We need the biaxial strain in the (0001) plane that brings the volume per atom of TiNbMo2S8 (P3m1) to 17.5 Å³, within 0.1 Å³. Runs are made with PBE+D3(BJ) in GPAW. Runs are possible at -1, 0, +1 and +2 % only.

Run 1 at 0 % gives 17.8 Å³. It is known that stretching a crystal usually gives it more volume. The value is too high, so −1 % is the next setting. It gives 17.5 Å³. This falls within the tolerance, and the search is done.